The aim is to find the biaxial strain in the (001) plane at which SnPbO3 (I4/mcm) has an in-plane stress of -3.057 GPa, within 0.400 GPa. Each run is a PBEsol calculation in Quantum ESPRESSO. Only the settings -1.5, -0.75, +0.75 and +1.5 % are available for runs.

The first run, at +1.5 %, gives 3.611 GPa. More stretching needs more tensile stress. With the value too high, -0.75 % is the next setting, and it yields -1.913 GPa.

A straight line through the last two runs reaches the target at about -1.22 %. The nearest available setting is -1.5 %, which gives -3.933 GPa. The target, -3.057 GPa, lies between the results for -1.5 % and -0.75 %, which are adjacent settings. Both miss the tolerance. Closest: -1.5 % (-3.933 GPa). A straight line between the two points gives about -1.17 %.